For 9 crystals that contain titanium, a band gap of 4.03 eV is sought, within 0.10 eV. One candidate at a time is calculated, using revPBE in Quantum ESPRESSO.

Earlier work provides mean nearest-neighbour distance for each candidate, as listed in the following table.

```
candidate,mean nearest-neighbour distance (Å)
TiO2 (P4_2/mnm),1.964
TiSi2O6 (C2),1.655
TiAl (R-3m),2.880
SrTiO3 (cubic perovskite),2.145
Ba2TiPbO6 (Amm2),2.149
Hf2TiC2N (P3m1),2.247
Ba2HfTiO6 (Amm2),2.149
TiAlMoC (P-3m1),2.285
TiCoSb (half-Heusler),2.567
```

Among crystals that contain titanium, a larger mean nearest-neighbour distance has mostly been found together with a smaller band gap. The choice of candidates is guided by this. For TiAl, taken first, a band gap of 0.00 eV is found. This is too low. So a crystal with a smaller mean nearest-neighbour distance is taken next: TiO2, with 1.964 Å. It gives 1.90 eV. Too low a value is found. Next comes TiSi2O6, whose mean nearest-neighbour distance is smaller, at 1.655 Å. The result is 4.07 eV. With this crystal, the search is complete after three runs.